## Setting the elastic constant C11 of MgTiO3 (R-3) by pressure

Calculations with PET-OMAD-S in UPET were run to find the pressure that brings the elastic constant C11 of MgTiO3 (R-3) to 361.2 GPa, within 2.0 GPa. Only the following settings are available for the runs: 0, 2.5, 5 and 7.5 GPa.

With the first setting, 0 GPa, the value is 320.7 GPa. Because the opening run already used the outermost setting and came out too low, the search could move in one direction only. The next run used 2.5 GPa, with the result 335.2 GPa. According to a straight line through the last two runs, about 7.0 GPa should meet the target. The run at 7.5 GPa, the closest setting, gives 362.4 GPa. The target of 361.2 GPa is met within the tolerance, and no further runs are needed.